## Setting the mean nearest-neighbour distance of AlN (zinc blende) through the choice of share of Al replaced by Sc

Using CP2K with LDA, we change the share of Al replaced by Sc for AlN (zinc blende) until its mean nearest-neighbour distance lies within 0.0200 Å of 2.0276 Å. Only 0, 25, 50, 75 and 100 % are available as settings for the runs.

We start at 100 % and obtain 2.0796 Å. The first run used an end setting of the range and its result was too high, so only settings on one side remain. The next is 50 %, which gives 1.9495 Å. A straight line through the last two results points to roughly 80 %. We take 75 %, the nearest setting available, and get 1.9796 Å. Neither 75 % nor 100 %, two neighbouring settings, gives a result within the tolerance, although 2.0276 Å lies between their results. 75 % comes closest with 1.9796 Å. The interpolated setting is about 87 %.

All runs described above appear below in the order in which they were carried out.

| share replaced (%) | mean nearest-neighbour distance (Å) |
|---|---|
| 100 | 2.0796 |
| 50 | 1.9495 |
| 75 | 1.9796 |